Which biaxial strain in the (10-10) plane gives Cr2O3 (R-3c) a density of 5.16 g/cm³, within 0.01 g/cm³? To find out, we calculate the density with r2SCAN in VASP 6.6.1 at several settings. We can carry out runs at -2, -1, 0, +1 and +2 % and at no other settings.

We begin at -2 % and obtain 5.32 g/cm³. So far the value is too high. Physics gives a clear hint here: stretching a crystal usually lowers its density. Following that hint, we move to -1 % and obtain 5.27 g/cm³. Drawing a straight line through the last two results, we expect the target at roughly +1.2 %. We run at +1 %, the closest available setting, and obtain 5.16 g/cm³. The search is finished, since this value is close enough to 5.16 g/cm³. It took three runs.